Finding the thickness of a film with (10-11) faces that gives Bi (R-3m) a set surface energy

For Bi (R-3m), the thickness of a film with (10-11) faces that gives a surface energy of 0.270 J/m², within 0.004 J/m², is sought with PBE calculations in Quantum ESPRESSO 7.5. Only the settings 7.5, 11.3, 15.1 and 18.9 Å are available for runs.

Run one: 18.9 Å, with 0.323 J/m².

The first run used the extreme setting and gave a value that is too high, so only settings on one side remain. The next is 15.1 Å, which gives 0.299 J/m².

The step helped but fell short. A run further on, at 11.3 Å, yields 0.272 J/m².

That meets the target of 0.270 J/m² within tolerance. The search stops here, after three runs.